The search is for a crystal among 12 films with (10-10) faces whose surface energy is 1.68 J/m², within 0.06 J/m². Candidates are calculated one at a time with MEAM in LAMMPS. Previous calculations provide the mean nearest-neighbour distance for all candidates.

| candidate | crystal structure | film | mean nearest-neighbour distance (Å) |
|---|---|---|---|
| Pd(10-10) | hcp | 14.1 Å | 2.70 |
| CoPd(10-10) | P-3m1 | 4.5 Å | 2.50 |
| FePt(10-10) | R-3m | 5.5 Å | 2.59 |
| MgAl(10-10) | R-3m | 7.0 Å | 2.87 |
| Li5Mg(10-10) | P-62m | 4.6 Å | 2.96 |
| NiPd(10-10) | P-3m1 | 9.3 Å | 2.52 |
| Ni(10-10) | hcp | 12.7 Å | 2.46 |
| LiMg2(10-10) | R32 | 7.9 Å | 2.94 |
| FeCo8Ni3(10-10) | P-31m | 7.4 Å | 2.40 |
| CaMg2(10-10) | P6_3/mmc | 16.2 Å | 3.20 |
| Co2Cu(10-10) | P-3m1 | 4.3 Å | 2.40 |
| Y(10-10) | hcp | 9.3 Å | 3.58 |

For films with (10-10) faces, previous results indicate that the surface energy is mostly lower where the mean nearest-neighbour distance is larger. The search uses this to select candidates.

Y(10-10) is taken first, with a result of 1.59 J/m². This is too low, so a crystal with a smaller mean nearest-neighbour distance comes next: CaMg2(10-10), with a mean nearest-neighbour distance of 3.20 Å. It gives 0.69 J/m². Contrary to the rule of thumb, the result for CaMg2(10-10) moved away from the target. The mean nearest-neighbour distance does not settle the matter, so further candidates follow. To raise the value, a crystal with a smaller mean nearest-neighbour distance is needed. Pd(10-10), with 2.70 Å, gives 1.44 J/m². A linear estimate from the last two results places the target near a mean nearest-neighbour distance of 2.54 Å. The closest remaining candidate is NiPd(10-10), at 2.52 Å, which yields 1.26 J/m². Against the rule of thumb, NiPd(10-10) moved the value away from the target. The mean nearest-neighbour distance alone does not decide the result, and the search continues. Since the value is too low, Co2Cu(10-10) is chosen next for its smaller mean nearest-neighbour distance of 2.40 Å. It yields 1.80 J/m². A straight line through the last two results puts the target at a mean nearest-neighbour distance of about 2.43 Å. Among the crystals left, Ni(10-10) comes nearest, with 2.46 Å, and it gives 1.67 J/m². It is thus the crystal that was looked for.